# Which pressure gives CaMg3Se4 (Cm) the lattice parameter a we want?

For CaMg3Se4 (Cm), the aim is a lattice parameter a of 13.930 Å, within 0.030 Å. The question is what pressure gets there, and PET-OMat-S calculations in UPET 0.3.1 answer it. Not every setting is open to calculation. Runs can be carried out at 0, 1, 2 and 3 GPa only.

At 0 GPa, the starting point, the result is 15.846 Å. The result so far is too high, and physics points the way: pressure usually shortens the lattice parameters. Moving accordingly to 2 GPa gives 13.840 Å. Since 0 GPa and 2 GPa bracket the target, 1 GPa, which lies between them, comes next. The result is 13.917 Å. With that, the target of 13.930 Å is met within the tolerance after three runs. Interpolated between the calculated points, the setting for exactly 13.930 Å comes to about 0.99 GPa.